Candidate search for a given mean nearest-neighbour distance among crystals of space group P-6m2

Target: a mean nearest-neighbour distance of 2.417 Å, within 0.030 Å, among 10 crystals of space group P-6m2. Candidates are calculated one at a time with PBE in VASP. For each candidate the mean atomic mass is known in advance:

```
candidate    mean atomic mass (u)
ScCo4Si                      51.5
Ti2TaN3                      53.1
Sr2Cd5Co5                    86.0
Mn6PdIr                      78.5
Al4PS3N                      27.7
Cd2Ni6HgPb3                 116.6
NiRu11                       97.5
Tl3I2Br                     157.8
MgVAsP                       45.3
BaPtSb                      151.4
```

Among crystals of space group P-6m2, a higher mean atomic mass mostly goes with a larger mean nearest-neighbour distance, according to earlier results. The search uses this. Candidate 1, Cd2Ni6HgPb3: mean nearest-neighbour distance 2.672 Å. Too high. Next is Mn6PdIr, with the lower mean atomic mass of 78.5 u, giving 2.429 Å. This crystal matches the target of 2.417 Å. The search ends after two runs.